The question is which pressure gives ZrPtSi4 (Amm2) a density of 7.8 g/cm³, to within 0.1 g/cm³, and it is answered by PBEsol calculations in VASP 6.6.1. Calculations are available only at 0, 3, 6 and 12 GPa, so the answer has to be chosen from among these settings.

A first calculation at 0 GPa yields 7.3 g/cm³. As the value we have is too low, we use the fact that pressure raises the density to decide where to go next. This points to 3 GPa, for which the calculation gives 7.4 g/cm³. Drawing a straight line through the last two results, we expect the target near 15.0 GPa. We therefore run at 12 GPa, the closest available setting, and obtain 7.8 g/cm³. This is within the tolerance, so the search ends here after three runs.